Screening of films with (11-20) faces that contain nitrogen for a chosen electron affinity

The question is which of 9 films with (11-20) faces that contain nitrogen has an electron affinity of 3.61 eV, within 0.05 eV. The electron affinity is calculated with WC in GPAW, one candidate at a time. The geometries come from a prior relaxation with PBE.

Known values of the band gap from earlier calculations are listed for all candidates.

<table>
<tr><th>candidate</th><th>crystal structure</th><th>film</th><th>band gap (eV)</th></tr>
<tr><td>GaAlN2(11-20)</td><td>R3m</td><td>9.5 Å</td><td>1.973</td></tr>
<tr><td>B2PN(11-20)</td><td>R3m</td><td>8.7 Å</td><td>0.213</td></tr>
<tr><td>AlGaPN(11-20)</td><td>R3m</td><td>3.5 Å</td><td>2.401</td></tr>
<tr><td>Ga2AsN(11-20)</td><td>P3m1</td><td>7.3 Å</td><td>0.568</td></tr>
<tr><td>Ga3AlN4(11-20)</td><td>P3m1</td><td>4.8 Å</td><td>1.363</td></tr>
<tr><td>CdSiN2(11-20)</td><td>R3m</td><td>9.5 Å</td><td>0.333</td></tr>
<tr><td>LiYNCl(11-20)</td><td>R3m</td><td>7.0 Å</td><td>1.998</td></tr>
<tr><td>AlBPN(11-20)</td><td>P3m1</td><td>9.5 Å</td><td>1.582</td></tr>
<tr><td>GaInAsN(11-20)</td><td>R3m</td><td>5.7 Å</td><td>0.258</td></tr>
</table>

Among films with (11-20) faces that contain nitrogen, a larger band gap mostly goes with a smaller electron affinity. Earlier results show this. The search uses it as a guide.

Run 1: B2PN(11-20). Result: 4.66 eV.

The last result is too high. A crystal with a larger band gap is next. This is Ga3AlN4(11-20), with a band gap of 1.363 eV. It gives 4.21 eV.

Since the value is too high, LiYNCl(11-20) follows. Its band gap of 1.998 eV is larger. The calculation gives 1.66 eV.

Linear estimate: band gap of about 1.512 eV. Nearest remaining candidate: AlBPN(11-20), at 1.582 eV. Result: 3.50 eV.

After four runs, the search is closed without a result. By the guiding rule and the values obtained, the wanted crystal should have a band gap between 1.363 eV and 1.582 eV. No remaining candidate has a band gap in that range. The nearest value came from AlBPN(11-20), at 3.50 eV.